For Ge4TeSe2S (Pm), the biaxial strain in the (001) plane is sought at which the minimum direct gap equals 0.77 eV within a tolerance of 0.01 eV. The calculations are done with PBEsol in SIESTA 5.4.2. The structures entering these calculations were taken from an earlier relaxation with rev-vdW-DF2. Runs are possible at -1, 0, +1 and +2 %, and at no intermediate or other setting.

The initial calculation at 0 % yields 0.71 eV. This value is too low. Since a single run does not show in which direction to move, a second run is made at +2 %. It gives 0.77 eV. This result is acceptable within the tolerance, which ends the search.